We searched for the pressure that brings the density of V3GeN (Cmcm) to 6.873 g/cm³ within 0.020 g/cm³, using PET-MAD-S 1.6 in UPET. The possible settings are 0, 2.5, 5, 7.5 and 10 GPa, and no others.

Starting at 0 GPa, we obtain 6.773 g/cm³. 2.5 GPa is run next, because the value is too low and pressure raises the density. It gives 6.866 g/cm³. The target, 6.873 g/cm³, is met within tolerance, and the search ends.